Screening crystals of space group P-6m2 for a set value of elastic constant C11

Among 11 crystals of space group P-6m2, one is sought whose elastic constant C11 equals 178 GPa to within 20 GPa. Candidates are calculated one by one with PET-OMat-S in UPET. The table lists the mean nearest-neighbour distance of each candidate, taken from earlier calculations.

```
candidate,mean nearest-neighbour distance (Å)
Ti4ZnPbC2,2.3397
Ti2MoSiC2,2.2109
Al6NiCu,2.4849
TaW2C3,2.2104
Ti2NbSiC2,2.2407
TaSiC2,2.0260
LiGd2ZnIn2,2.9624
Cr3In2Fe3,2.4693
Zr2TaNbN4,2.2387
Pb3Te2Se,3.2192
VCo2MoAs4,2.4172
```

Earlier results for crystals of space group P-6m2 show that those with a larger mean nearest-neighbour distance mostly have a lower elastic constant C11. This guides the choice.

1. The first candidate is Ti2MoSiC2. Its elastic constant C11 comes out as 347 GPa.
2. The result exceeds the target. The next candidate should have a larger mean nearest-neighbour distance, and Al6NiCu, at 2.4849 Å, is chosen. It yields 111 GPa.
3. A linear estimate places the target at a mean nearest-neighbour distance of about 2.4071 Å. Among those not yet calculated, VCo2MoAs4 comes closest with 2.4172 Å. It yields 176 GPa.

The result matches the target of 178 GPa within the tolerance. This crystal is the one looked for.